# Finding a target density among crystals of four elements

Which of 14 crystals of four elements has a density of 6.08 g/cm³, within 0.10 g/cm³? The density is calculated with MACE-MPA-0+D3(BJ) in MACE, one candidate at a time.

Each candidate's mean atomic mass is known from the start and appears in the following table.

```
candidate	structure	mean atomic mass (u)
Sc3Ga2InN6	C2/m	39.43
SiGeN2O	Cm	28.95
Ba2ZrTiO6	Fm-3m	50.97
BaSc2TiO6	Imm2	37.11
Ba2CuAgO3	Cm	70.58
Y2AlGaO6	R-3	37.05
LaScAl2O6	P4/mmm	33.38
LaScAl2O6	R32	33.38
YScIn2N4	C2/m	52.44
TiSn2Se3S3	P3m1	68.71
LaAlAu2O4	C2/m	77.98
HfTiAs2Br2	Pm	89.33
AlGaCu2S4	I-4	44.00
TiSi8SnC10	Pm	25.57
```

For crystals of four elements, previous results suggest a simple guide: where the mean atomic mass is higher, the density is mostly higher as well. The candidates are picked with this in mind.

For BaSc2TiO6, the first candidate, the calculated density is 4.77 g/cm³. Since the result lies below the target, we turn to a crystal with a higher mean atomic mass. This is YScIn2N4, at 52.44 u, and it gives 6.85 g/cm³. Joining the last two results by a straight line, the target falls at a mean atomic mass of roughly 46.76 u. Among those left, AlGaCu2S4 with 44.00 u is nearest, and its result is 4.00 g/cm³. A straight line through the last two results puts the target at a mean atomic mass of about 50.16 u. Of the candidates left, Ba2ZrTiO6 comes nearest (50.97 u), and it gives 6.06 g/cm³. This is close enough to 6.08 g/cm³, so this crystal is the answer to the search.